The aim is to find the biaxial strain in the (010) plane that gives Si6GeSnO16 (C2) an in-plane stress of −0.8 GPa, to within 0.1 GPa. We run calculations with PBEsol in GPAW 26.7.0 to find it. The runs are limited to -2, -1, +1 and +2 %.

At +2 %, the first run gives 0.7 GPa. The result was too high, so the setting had to change. From physics, more stretching needs more tensile stress. This points to −1 %, which gave −0.4 GPa. Fitting a straight line to the last two runs, we expect the target at about −2.1 %. We run at −2 %, as close as we can get. The result is −0.8 GPa. This result is within the tolerance. The search took three runs in total.

All the runs described above are listed here in order.

| strain (%) | in-plane stress (GPa) |
|---|---|
| 2 | 0.7 |
| −1 | −0.4 |
| −2 | −0.8 |